Among 12 crystals of space group R3, one with an elastic constant C11 of 152 GPa is sought, within 7 GPa. The candidates are calculated one by one with SevenNet-0 in SevenNet. Previously calculated values of the volume per atom are shown below. Each row is one candidate.

| candidate | volume per atom (Å³) |
|---|---|
| MgZrCdGeO6 | 11.6 |
| In3AsO6 | 13.3 |
| Al3InO6 | 9.7 |
| ZrTiZn2O6 | 11.8 |
| Ga5InSb6 | 31.1 |
| AlIn3O6 | 12.0 |
| HfZn2PbO6 | 12.3 |
| LaFe2BiO6 | 12.7 |
| Y3GaO6 | 13.6 |
| TaNbAg2O6 | 12.7 |
| KLiNb2O6 | 13.2 |
| CoSnBi2O6 | 13.9 |

For crystals of space group R3, earlier data link volume per atom and elastic constant C11 in opposite directions. A larger volume per atom mostly comes with a lower elastic constant C11. The search follows this link.

For Al3InO6, the first candidate, the elastic constant C11 is 363 GPa. This lies above the target. Next is CoSnBi2O6, whose volume per atom is larger, at 13.9 Å³. Its result is 156 GPa. This crystal meets the target. No further candidates were checked.